We run VASP 6.6.1 with PBE+D3(BJ) at several values of the biaxial strain in the (0001) plane until the minimum direct gap of Mo2TeSe3 (P3m1) lies within 0.01 eV of 1.17 eV. We restrict the calculations to the settings -1, -0.5, 0, +0.5 and +1 %, since the setup admits no others.

Starting at +1 %, we find 1.01 eV.

The value from the first run is too low. That run used an extreme setting, so the search moves to the one side left open and tries +0.5 %. The result is 1.06 eV.

The last two runs define a line that meets the target at roughly -0.60 %. We take the nearest setting, -0.5 %, and get 1.17 eV.

This lies within the tolerance, and the search ends after three runs.